This memo tracks a search: for KLuS2 (R-3m), what pressure brings the band gap to 2.323 eV within 0.005 eV? Each run uses PBE in VASP 6.6.1. Keep in mind that the calculations can only be done at 0, 0.5, 1 and 2 GPa.

We start at 0 GPa and get 2.348 eV. Too high at the very first setting, which was already at the edge of the range. So the search can only continue on one side, and 1 GPa is the next stop. It returns 2.294 eV. From the last two runs, a linear estimate lands at about 0.46 GPa. The closest setting we can use is 0.5 GPa. Result: 2.321 eV. Close enough to the target of 2.323 eV, so we are done after three runs.

Here is the full list of runs described above, in order:

| pressure (GPa) | band gap (eV) |
|---|---|
| 0 | 2.348 |
| 1 | 2.294 |
| 0.5 | 2.321 |